The mean nearest-neighbour distance of SnTe (rock salt) is calculated at several values of pressure with PET-OMat-S in UPET, until it reaches 3.177 Å to within 0.002 Å. The settings open to calculation are limited to 0, 0.5, 1, 1.5 and 2 GPa.

At 1.5 GPa, the first calculation gives 3.165 Å. At this stage the result is too low. It is known that pressure usually brings the atoms closer together, so the search moved to 1 GPa, which gave 3.177 Å. That is close enough to the target of 3.177 Å, and the search stops after two runs.